**Finding the pressure that gives Cs3Sb2Cl9 (P321) a target minimum direct gap**

Question: at which pressure does the minimum direct gap of Cs3Sb2Cl9 (P321) reach 3.0 eV, within 0.1 eV? Calculations with HSE06@PBE in GPAW 26.7.0 answer it. Before these calculations, all structures had been relaxed with PBEsol. Runs are available only at 0, 2, 4, 6 and 8 GPa.

The first run is at 4 GPa. It gives 2.6 eV. The value is below the target. With one run the direction is not known, so the second run is at 8 GPa. Result: 2.4 eV. The last step went the wrong way. The next run is at 0 GPa, on the other side. It gives 3.0 eV. That is close enough to 3.0 eV. Search done after three runs.

The runs above are collected in the following table, oldest first.

| pressure (GPa) | minimum direct gap (eV) |
|---|---|
| 4 | 2.6 |
| 8 | 2.4 |
| 0 | 3.0 |